Calculations with PBEsol in VASP 6.6.1 serve to determine the biaxial strain in the (0001) plane at which Zr2Ta3C5 (R-3m) reaches a density of 11.42 g/cm³, within 0.03 g/cm³. Calculations can be carried out only at the following settings: -3.6, -2.4, -1.2 and 0 %.

Starting at -3.6 %, the result is 11.79 g/cm³. It is known that stretching a crystal usually lowers its density. With the current value too high, the search moves to -2.4 %, and the run returns 11.60 g/cm³. Next, a linear estimate through the last two runs gives about -1.3 %, so the run is made at -1.2 %, the nearest available. It gives 11.41 g/cm³. Here the result falls within the tolerance, which concludes the search.